Of 9 crystals of space group P6_3/mmc that contain nitrogen, I want the one whose minimum direct gap is 1.299 eV, within 0.100 eV. Calculations with HSE06 in VASP are done for one candidate at a time. Structural relaxation was done beforehand with r2SCAN.

Here is the mean atomic mass of each candidate, known beforehand.

| candidate | mean atomic mass (u) |
|---|---|
| MgCN2 | 16.1 |
| LaN | 76.5 |
| Ba3SbN | 109.6 |
| MoN2 | 41.3 |
| YN | 51.5 |
| CaCN2 | 20.0 |
| ZnMoN2 | 47.3 |
| MgWN2 | 59.0 |
| MgMoN2 | 37.1 |

For crystals of space group P6_3/mmc that contain nitrogen, earlier results suggest that a higher mean atomic mass mostly goes with a smaller minimum direct gap, and the choice of candidates follows this. The first candidate is MoN2, and its minimum direct gap comes out as 1.603 eV. Above target. The next choice is ZnMoN2, with a higher mean atomic mass of 47.3 u, giving 2.383 eV. ZnMoN2 does not follow the rule of thumb: its result moved away from the target. So mean atomic mass is not the whole story. The search goes on. Since the value is too high, a higher mean atomic mass is needed. LaN has 76.5 u and gives 1.288 eV. The search is complete after three runs, since this crystal is the one that was looked for.